### Identification of a crystal with a specified mean nearest-neighbour distance among crystals of space group I4mm

The aim is to identify which of 11 crystals of space group I4mm has a mean nearest-neighbour distance of 2.583 Å, within 0.020 Å. The mean nearest-neighbour distance is calculated for one candidate at a time with SevenNet-l3i5 in SevenNet.

For guidance, the mean atomic mass of every candidate, known in advance, is tabulated below.

| candidate | mean atomic mass (u) |
|---|---|
| HfTaNbSi3 | 89.4 |
| Ba3NbAlO7 | 53.7 |
| Sr3HfTiO7 | 50.1 |
| Ca3NbAlO7 | 29.3 |
| Fe2Si3Ge | 44.8 |
| HfSnPb2O6 | 80.8 |
| Zr2HfCN2 | 66.8 |
| HfTa3NbC5 | 87.4 |
| Sr3NbAlO7 | 41.2 |
| Zr4Ti4CuAg3 | 78.6 |
| TiSnPb2O6 | 67.7 |

For crystals of space group I4mm, earlier results indicate that the mean nearest-neighbour distance is mostly larger where the mean atomic mass is higher. The candidates are chosen on this basis. Starting with Sr3HfTiO7, a value of 2.148 Å was obtained. Being below the target, the result points to a higher mean atomic mass. For HfTa3NbC5 (mean atomic mass 87.4 u), the calculation gave 2.234 Å. As the last result is too low, HfTaNbSi3, with a higher mean atomic mass (89.4 u), was calculated next and gave 2.580 Å. This crystal reproduces 2.583 Å within the tolerance and is therefore the one that was looked for.